We have 11 crystals of space group C2/m that contain germanium and want the one whose mean nearest-neighbour distance is 2.598 Å, give or take 0.040 Å. Each candidate is calculated separately with PBE in the unnamed plane-wave code.

The mean atomic mass is already known for every candidate, as listed below.

```
candidate	mean atomic mass (u)
Ge4Sn	82
Y2Al2SiGe	55
Si3Ge	39
Ti3GeO8	29
ZnGeO3	37
Si3GeO8	24
W3Si4Ge2	90
TaWSi2Ge2	94
Ge3Sb2Te3Se3	98
Hf3GeO8	61
CaLaAg4Ge4	90
```

For crystals of space group C2/m that contain germanium, previous results suggest that the mean atomic mass and the mean nearest-neighbour distance tend to rise together. So a candidate with a higher mean atomic mass is likely to have a larger mean nearest-neighbour distance as well.

First up is ZnGeO3, with a mean nearest-neighbour distance of 1.874 Å.

We are below the target, so I chose W3Si4Ge2, which has a higher mean atomic mass (90 u). The calculation gives 2.625 Å.

So this crystal is the one, found after two runs.